Of 9 sheets that contain selenium, we looked for one with an electron affinity of 4.551 eV to within 0.050 eV, calculating the electron affinity with PBE+D3(BJ) in the unnamed code for one candidate at a time. Each candidate's band gap, taken from earlier calculations, is given in the table.

| candidate | form | band gap (eV) |
|---|---|---|
| HfPt2Se6 | single layer | 0.72 |
| WSe2 | 4 layers | 1.02 |
| Ga2SeS | single layer | 2.22 |
| InSe | turned 180°, Se over In | 1.07 |
| BiSb3Te4Se2 | single layer | 0.72 |
| WMoSe4 | 3 layers | 0.99 |
| GeSn2Se6 | 3 layers | 0.36 |
| Hf4Se3S5 | 3 layers | 0.71 |
| GaIn2Se3 | single layer | 1.73 |

We relied on a trend seen earlier for sheets that contain selenium, where those with a larger band gap mostly had a smaller electron affinity. The search began with Ga2SeS, at 3.793 eV. Since the result was too low, we chose GaIn2Se3, with a smaller band gap of 1.73 eV. It gave 4.199 eV. Too low: the next choice was InSe, whose band gap was smaller at 1.07 eV. The result was 4.584 eV. This was the crystal the search had been looking for, found after three runs.